### Determination of the biaxial strain in the (0001) plane at which BN (P-6m2) attains a specified volume per atom

Calculations with rev-vdW-DF2 in VASP are carried out at several values of the biaxial strain in the (0001) plane until the volume per atom of BN (P-6m2) lies within 0.1 Å³ of 9.1 Å³. Results can be obtained at 0, +1.5, +3 and +4.5 % and at no other setting.

At +3 %, the starting point, the result is 9.4 Å³. The value so far is too high. Since stretching a crystal usually gives it more volume, the next setting is +1.5 %, which gives 9.1 Å³. This falls within the tolerance of the target, so the search ends.